**Which of the crystals that contain tantalum has the formation energy we want**

You wanted to know which of the 15 crystals that contain tantalum has a formation energy of -0.7628 eV/atom, within 0.1000 eV/atom. Since the formation energy has to be calculated for one candidate at a time, I ran them one after another with PBEsol in Quantum ESPRESSO.

Earlier calculations give the mean nearest-neighbour distance for every candidate, and I have collected these in the following table.

| candidate | structure | mean nearest-neighbour distance (Å) |
|---|---|---|
| CaTaSbO6 | F-43m | 2.0477 |
| TaNb3N4 | C2/m | 2.1481 |
| NaLiTa2O6 | P4/mmm | 2.1324 |
| TaWMo2As4 | Pmm2 | 2.5481 |
| NaTaSe3 | R3c | 2.5282 |
| Ta2Ru3MoSi3 | Amm2 | 2.4833 |
| Zr2HfTa2N5 | R-3m | 2.2175 |
| HfTa2C3 | Cmcm | 2.2247 |
| K3TaNbSbO9 | Amm2 | 2.1492 |
| NaLiTa2O6 | R32 | 2.0205 |
| HfTi2TaSi4 | Pmmm | 2.6083 |
| LaTaN2O | Fmmm | 2.1365 |
| HfTa2V2C5 | Immm | 2.1288 |
| Ta4W4SiCN4 | C222 | 2.1150 |
| TaCu | R-3m | 2.7555 |

For crystals that contain tantalum, earlier results show the mean nearest-neighbour distance and formation energy mostly rise together: where the mean nearest-neighbour distance is larger, the formation energy is mostly higher as well. That guided the choice.

My first choice was Ta2Ru3MoSi3, and its formation energy turned out to be -0.5854 eV/atom. That is too high, so next I took a crystal with a smaller mean nearest-neighbour distance: HfTa2C3, whose mean nearest-neighbour distance is 2.2247 Å. It gave -0.8089 eV/atom. That makes this crystal the one being looked for, and the search stops here.